**Matching the density of ZrMoN2 (P-6m2) to a goal through the biaxial strain in the (0001) plane**

Using PBEsol in VASP, we look for the biaxial strain in the (0001) plane that brings the density of ZrMoN2 (P-6m2) to 8.137 g/cm³, with a tolerance of 0.009 g/cm³. The available settings are limited to 0, +0.5, +1 and +1.5 %.

The first calculation is done at 0 %. It comes out at 8.193 g/cm³. Our current value is too high, and stretching a crystal usually lowers its density. The search therefore moves to +0.5 %, which gives 8.133 g/cm³.

The result is close enough to the target, so we are done after two runs. To hit 8.137 g/cm³ exactly, interpolation between the runs suggests a setting of about +0.467 %.